**Locating a prescribed effective electron mass within crystals that contain phosphorus**

Which of 14 crystals that contain phosphorus has an effective electron mass of 0.28 mₑ, within 0.04 mₑ? The effective electron mass is calculated with PBE in VASP 6.6.1, one candidate at a time.

The table lists the band gap of every candidate, taken from earlier calculations.

```
candidate     structure  band gap (eV)
Ga4As3P            P3m1           0.42
Al2Ga5As5P2         R3m           0.67
GaIn3P4              Pm           0.52
Al4As3P             R3m           1.43
GaInP2           Pca2_1           0.98
Ga7As2P5            R3m           0.99
AlGa6InP8            Pm           1.30
Ca4SbPO            I4mm           1.17
Si5GeP8              Cc           0.57
AlInSbP              Cm           0.41
CsP4F13             I-4           4.64
Al2In3As2P3         R3m           0.50
Al2GaIn2As4P         Cm           0.52
Tl6SbPO6             Cm           0.46
```

The search is guided by earlier results for crystals that contain phosphorus, in which a larger band gap mostly came with a larger effective electron mass.

1. For Al2Ga5As5P2, the first candidate, the effective electron mass is 0.06 mₑ.
2. This is too low, so the next candidate has a larger band gap: GaInP2, with 0.98 eV. It gives 0.07 mₑ.
3. Below target, so the next candidate is Ca4SbPO, with a larger band gap of 1.17 eV. It gives 0.26 mₑ.

The crystal meets the criterion, so no further candidate is needed. Total: three runs.